The search covers 12 crystals that contain lithium. Sought: a density of 2.498 g/cm³ within 0.100 g/cm³, calculated with WC in GPAW 26.7.0, one candidate per run.

Each candidate's mean atomic mass is already available:

| candidate | structure | mean atomic mass (u) |
|---|---|---|
| LiAgSi2B2 | P-3m1 | 32.10 |
| BaLiF3 | cubic perovskite | 40.25 |
| Li3ICl2 | I4/mmm | 36.44 |
| LiFeH4 | Cmmm | 11.14 |
| LiAl2Ni | Heusler | 29.90 |
| BaLiPdH3 | P6_3/mmc | 42.29 |
| LiBiBr6 | R-3 | 86.92 |
| LiBO2 | I-42d | 12.44 |
| LiCl | CsCl type | 21.20 |
| LiMg2Pd | Heusler | 40.49 |
| LiInSe2 | P-4m2 | 69.93 |
| Li2AgSb | Cmcm | 60.88 |

Among crystals that contain lithium, those with a higher mean atomic mass have mostly had a higher density in earlier results. The choice follows this trend.

For LiBO2, calculated first, the result is 2.844 g/cm³. The result is too high. The next candidate is LiFeH4, with a lower mean atomic mass of 11.14 u. It gives 2.524 g/cm³. This crystal is the one sought. Search complete.